### Tuning the density of NbC (rock salt) through the pressure

To find the pressure at which NbC (rock salt) attains a density of 7.995 g/cm³, within 0.010 g/cm³, we performed a series of PBEsol calculations with VASP. Since runs are possible only at 0, 2, 4 and 6 GPa, the answer is restricted to these values.

We began at 4 GPa, where the calculation yields 8.015 g/cm³. It is known that pressure raises the density. As the current result was too high, this pointed to 0 GPa as the next setting, and the run there gave 7.918 g/cm³. The target therefore lies between the results at 0 GPa and 4 GPa, so the next calculation was made at 2 GPa, between the two. It gives 7.967 g/cm³. The search closed without success. Of the two adjacent settings 2 GPa and 4 GPa, whose results enclose the target of 7.995 g/cm³, 4 GPa comes nearer with 8.015 g/cm³, but still lies outside the tolerance, as does the other. Interpolating linearly between them gives about 3.2 GPa for the target.

A complete record of the runs discussed above is given in the table that follows, in the order of their execution.

```
pressure (GPa)  density (g/cm³)
4                         8.015
0                         7.918
2                         7.967
```